This section records a search among 12 point defects in crystals that contain sulfur for one with a change in volume per atom of 1.5 %, within 0.1 %. Each candidate was calculated in turn with PBE+D3(BJ) in GPAW 26.7.0. The following table shows, for every candidate, the distance to the site's neighbours known from earlier calculations.

```
candidate	crystal structure	defect	mean distance to neighbours (Å)
Ga3InSe3S	P3m1	8.33% Hg	2.624
W3MoSe4S4	P3m1	Bi-doped, cell of 36 atoms	2.886
Sn3Se4S2	P3m1	12.5% Cl	2.794
PtSnS4	P2/m	Te-doped, cell of 24 atoms	2.796
NbMoS4	P-6m2	25% Bi	2.996
WS2	P6_3/mmc	25% As	2.669
TaMoSe2S2	P3m1	25% Cl, −1.5% biaxial strain in the (0001) plane	2.544
SnTeS	P3m1	8.33% Ga	2.860
Ga4Se3S	P3m1	Ge-doped, −2.4% biaxial strain in the (0001) plane, cell of 32 atoms	2.518
W2Se3S	P-6m2	I-doped, cell of 36 atoms	2.774
Ta3NbS8	Pmm2	P-doped, cell of 24 atoms	2.472
Ga4TeSeS2	P3m1	Sn-doped, cell of 32 atoms	2.568
```

For point defects in crystals that contain sulfur, earlier results indicate that a larger distance to the site's neighbours mostly goes with a larger change in volume per atom, and I chose the candidates with this in mind.

A first run for P-doped Ta3NbS8 gives -1.5 %.

The result lies below the target, so the next candidate was WS2 with 25% As, with a larger distance to the site's neighbours of 2.669 Å. Its result is 1.4 %.

This crystal meets the target of 1.5 %, and I ended the search here.